We want a crystal with a density of 9.043 g/cm³, to within 0.100 g/cm³, from a list of 11 crystals of space group Cmmm that contain germanium. The calculations, with PBE in VASP 6.6.1, go one candidate at a time. Each candidate comes with a known mean atomic mass, as listed here.

\begin{tabular}{lr}
\hline
candidate & mean atomic mass (u) \\
\hline
Si3Ge2 & 45.9 \\
Ge2N & 53.1 \\
Si4Ge & 37.0 \\
Si3Ge & 39.2 \\
Si2Ge & 42.9 \\
PdGe4 & 79.4 \\
ZrPd3Ge2 & 92.6 \\
BeGeF4 & 26.3 \\
Ge5F & 63.7 \\
GeP4 & 39.3 \\
Ge2F3 & 40.5 \\
\hline
\end{tabular}

Previous results for crystals of space group Cmmm that contain germanium point to a pattern. Those with a higher mean atomic mass tend to have a higher density, and this pattern steers the search. The first candidate is Ge2N, whose density comes out at 4.812 g/cm³. The last result lies below the target, which calls for a higher mean atomic mass. The candidate ZrPd3Ge2, at 92.6 u, yields 8.994 g/cm³. With this, the target of 9.043 g/cm³ is met within the tolerance, and the search among the crystals is over.